For ReMoO5 (Cc), the pressure is adjusted until the mean nearest-neighbour distance comes to 1.8801 Å, within 0.0008 Å. The mean nearest-neighbour distance is calculated with PBE in GPAW. Runs are available only at 0, 2, 4 and 8 GPa.

The first setting is 0 GPa. It gives 1.8870 Å. So far the result is too high. Because pressure usually brings the atoms closer together, the search moved to 4 GPa. That run gave 1.8785 Å.

The target lies between the results at 0 GPa and 4 GPa. The next run is at 2 GPa, between them. It gives 1.8826 Å. The search ends without a match. The target of 1.8801 Å falls between the results for 2 GPa and 4 GPa. These are adjacent settings. Neither is within the tolerance. 4 GPa comes closest, at 1.8785 Å. Interpolating linearly gives about 3.2 GPa.